Calculations with PBE+D3(BJ) in GPAW 26.7.0 are used to find which of 8 crystals of space group R3m reaches a maximum zone-centre phonon frequency without LO shift of 251 cm⁻¹, within 8 cm⁻¹. We go through the candidates one by one. We start from what is known. The following table lists the mean atomic mass of each candidate.

| candidate | mean atomic mass (u) |
|---|---|
| ZnCdAsCl | 72.0 |
| Al2TeSe | 65.1 |
| Sb2TeSeS | 96.4 |
| Mg2PI | 51.6 |
| GaInS2 | 62.2 |
| Cd2AsBr | 94.9 |
| InTe | 121.2 |
| Sb2TeSe2 | 105.8 |

Among crystals of space group R3m, a higher mean atomic mass has mostly gone with a lower maximum zone-centre phonon frequency without LO shift in earlier results. This helps us decide which candidate to try.

The search opens with Sb2TeSe2, whose maximum zone-centre phonon frequency without LO shift turns out to be 190 cm⁻¹.

The value is below the target. We therefore choose Cd2AsBr, which has a lower mean atomic mass of 94.9 u, and obtain 208 cm⁻¹.

The last two results define a straight line. It reaches the target at a mean atomic mass of roughly 68.9 u, so we take ZnCdAsCl, with 72.0 u. The result is 253 cm⁻¹.

That value is near enough to the target, and we stop here with this crystal.